For SrSnBr4 (P4/nmm), the pressure giving a volume per atom of 31.88 Å³ within 0.20 Å³ is sought by calculation (rVV10, the unnamed code). Available settings for the runs: 0, 1, 2, 3 and 4 GPa. No other values can be run.

At 2 GPa the first run gives 29.45 Å³. Current value: too low. Since pressure lowers the volume per atom, the next setting is 1 GPa. Result: 30.48 Å³. The last two runs, joined by a straight line, put the target near -0.4 GPa. At 0 GPa, the nearest setting, the result is 31.79 Å³. That meets the target 31.88 Å³ within tolerance. Search stopped after three runs.